# Finding the pressure that gives HfPbSO2 (P4/mmm) the wanted volume per atom

The goal is a volume per atom of 16.658 Å³ for HfPbSO2 (P4/mmm), within 0.060 Å³. We vary the pressure and calculate each setting with PBEsol in Quantum ESPRESSO 7.5. Only 0, 2.5, 5, 7.5 and 10 GPa are available as settings for the runs.

We begin with 0 GPa, which gives 17.163 Å³. With the value too high, we turn to 2.5 GPa, because pressure lowers the volume per atom. This run gives 16.831 Å³. The direction is right but the step falls short. A run at 7.5 GPa gives 16.259 Å³. A straight line through the last two points meets the target at roughly 4.0 GPa. At 5 GPa, the nearest setting, we get 16.532 Å³. No setting reaches 16.658 Å³ within the tolerance. The target lies between the results for 2.5 GPa and 5 GPa, but neither comes close enough. The closest is 5 GPa, with 16.532 Å³. A straight line between the two results reaches 16.658 Å³ at about 3.9 GPa.

For reference, the next table shows each run from this page in the order in which it was made.

\begin{tabular}{lr}
\hline
pressure (GPa) & volume per atom (Å³) \\
\hline
0 & 17.163 \\
2.5 & 16.831 \\
7.5 & 16.259 \\
5 & 16.532 \\
\hline
\end{tabular}